### The volume per atom of crystals that contain molybdenum: a screening study

Which of 10 crystals that contain molybdenum has a volume per atom of 14.983 Å³, within 0.200 Å³? We calculate the volume per atom with PBEsol in GPAW, one candidate at a time. Each candidate is listed with its mean atomic mass, which is known beforehand.

| candidate | structure | mean atomic mass (u) |
|---|---|---|
| CrAgMoBiO8 | I-4 | 49.40 |
| HfMoS4 | Cmmm | 67.11 |
| FeMo2 | P-3m1 | 82.58 |
| AlCuMo2O8 | P2 | 34.20 |
| TiTaMo | P3m1 | 108.26 |
| HfTaMoSi6 | P2 | 69.32 |
| RuMo3 | P2_1/m | 97.23 |
| TiNbMo2N4 | Pmmm | 48.59 |
| CrAl8Mo | C2/m | 36.38 |
| MoSi2 | P6_222 | 50.71 |

Among crystals that contain molybdenum, a higher mean atomic mass has mostly gone with a larger volume per atom in earlier results. This guides which candidate to try next. First, HfTaMoSi6 is calculated, with a result of 14.460 Å³. The result lies below the target, so we pick FeMo2, whose mean atomic mass of 82.58 u is higher. Its result is 13.933 Å³. Contrary to the rule of thumb, FeMo2 takes us away from the target. More than the mean atomic mass is at play, so the search continues. Since the result is below the target, the next candidate should have a higher mean atomic mass. We choose RuMo3 (97.23 u), which gives 14.995 Å³. This matches the target of 14.983 Å³ within the tolerance, so this crystal is the one we were looking for, found after three runs.